# Searching crystals that contain manganese for a chosen longitudinal speed of sound

To find a longitudinal speed of sound of 5.97 km/s, within 0.10 km/s, among 12 crystals that contain manganese, we evaluate the candidates one at a time with PET-OMat-S in UPET 0.3.1. The known mean atomic mass of the candidates is collected in the following table.

```
candidate	structure	mean atomic mass (u)
Mn5Ni2Pt3	P4/mmm	97.73
TiMnCo2	Heusler	55.17
MnFe3Co4B4	Amm2	41.79
Mn2Co2N	P4/mmm	48.35
Mn2Co5Pt3	P3m1	98.98
MnNi2	I4/mmm	57.44
Mn3FeNi4	P4/mmm	56.93
MnAlCo2	P4_2/mmc	49.95
Mn4Al5Ni	P4/mmm	41.34
MnNiPt	P3m1	102.90
Mn4Fe3CoPt4	Pmm2	102.21
MnFeCoNi9	Amm2	58.16
```

For crystals that contain manganese, earlier results link a higher mean atomic mass to a lower longitudinal speed of sound in most cases, and the search relies on this link.

A calculation for Mn4Al5Ni, the first candidate, yields 6.97 km/s. The value lies above the target, and MnNi2, with a higher mean atomic mass of 57.44 u, comes next. The calculation yields 5.11 km/s. From the last two results, a linear estimate places the target at a mean atomic mass of about 50.00 u. We choose MnAlCo2, whose mean atomic mass of 49.95 u is nearest, and obtain 6.65 km/s. A linear estimate calls for a mean atomic mass of about 53.26 u. The nearest candidate still untried is TiMnCo2, at 55.17 u, and its result is 5.99 km/s. With this result, the search has found the crystal it looks for.